C4S3Cl4 (P-1): adjusting the pressure to obtain a set lattice parameter b

I wanted to know at which pressure the lattice parameter b of C4S3Cl4 (P-1) would come to 7.630 Å, within 0.020 Å. This was worked out with r2SCAN+D3(BJ) calculations in the unnamed code. The only settings at which runs could be carried out were 0, 1.5, 3 and 4.5 GPa.

The search began at 0 GPa, with a result of 7.872 Å.
At this point the value was too high. From physics, pressure usually shortens the lattice parameters. Following this, 1.5 GPa was run next and gave 7.636 Å.
The result was within the tolerance, and the search ended here after two runs.